The aim here is to find the pressure at which CoSi2 (fluorite) has a bulk modulus of 201.4 GPa, to within 1.0 GPa, using PBEsol in Quantum ESPRESSO. Runs are only possible at the following settings: 0, 1.5, 3 and 4.5 GPa.

The first run, at 3 GPa, gives 208.4 GPa.

The result lies above the target. To learn which way to go, we add a run at 4.5 GPa, which gives 215.2 GPa.

A straight line through the last two runs reaches the target at about 1.5 GPa. The nearest available setting is 1.5 GPa, which gives 201.6 GPa.

Since this lies within the tolerance, no further runs are needed.